The question for this part of the work was which of 11 crystals that contain silicon reaches an effective hole mass of 0.82 mₑ, within 0.08 mₑ. We answered it with r2SCAN calculations in VASP 6.6.1, one candidate after another. The geometries entering these calculations come from an earlier relaxation with PBEsol. As a starting point, the band gap of each candidate, obtained in earlier calculations, is given in the table below.

| candidate | band gap (eV) |
|---|---|
| Li4Ti2SiPbO10 (P-4m2) | 2.31 |
| SiGeSn2O8 (Cmmm) | 2.16 |
| Si6GeSn5 (Cm) | 0.35 |
| MgZn2Al2Si3N8 (Pm) | 2.55 |
| ZrHfSi2Se8 (I-4m2) | 1.07 |
| HfSiO4 (I4_1/amd) | 6.06 |
| ZrHf2Si4SnO16 (P-4m2) | 4.05 |
| Li4SiGeO6 (Cm) | 4.90 |
| Os2Si3 (Pbcn) | 1.00 |
| SiGe3Sn2N8 (Cm) | 1.56 |
| ZnSiBi2O6 (R3) | 3.36 |

Earlier results for crystals that contain silicon show that those with a larger band gap mostly also have a larger effective hole mass, and this was used to guide the choice of candidates.

1. A first calculation, for ZrHf2Si4SnO16, yielded an effective hole mass of 2.30 mₑ.
2. The result was too high. We therefore chose a candidate with a smaller band gap, Os2Si3 with 1.00 eV, and obtained 0.26 mₑ.
3. From a linear estimate based on the last two results we expected the target near a band gap of 1.84 eV, so we took SiGe3Sn2N8, the closest remaining candidate at 1.56 eV, and obtained 0.89 mₑ.

The target of 0.82 mₑ is therefore met by SiGe3Sn2N8, with a value of 0.89 mₑ, and three runs were needed to find it.